At which pressure does the mean nearest-neighbour distance of FePd (CsCl type) come to 2.6176 Å, within 0.0010 Å? The question was answered with r2SCAN calculations carried out in VASP. Runs are available at 0, 1.5, 3 and 4.5 GPa and at no other settings, which means the setting in question can only be one of these.

A first calculation at 0 GPa yields 2.6324 Å.

It is known that pressure usually brings the atoms closer together. With the current value too high, this pointed the search toward 1.5 GPa, and the run there gave 2.6246 Å.

From a straight line through the last two runs, the target should be reached at about 2.8 GPa. The next run is therefore made at 3 GPa, the nearest setting available, and gives 2.6170 Å.

This satisfies the tolerance, and the search is complete.